**The strain along [110] under uniaxial stress at which AlCo (CsCl type) reaches a given density**

The question here is what strain along [110] under uniaxial stress brings the density of AlCo (CsCl type) to 6.29 g/cm³, within 0.01 g/cm³. Runs with PBEsol in Quantum ESPRESSO are used to find it. Calculations exist at 0, +0.75, +1.5 and +2.25 %. Settings in between were not run.

Starting at 0 %, the calculation gives 6.34 g/cm³. The value so far is too high. Since stretching a crystal usually lowers its density, the next run uses +0.75 %, which gives 6.32 g/cm³.

The direction was right, but the step was too short. The next run, at +2.25 %, gives 6.26 g/cm³. From a straight line through the last two points, the target lies at about +1.50 %. The run at +1.5 %, which is closest to that, gives 6.29 g/cm³. This is within the tolerance, and the search ends after four runs.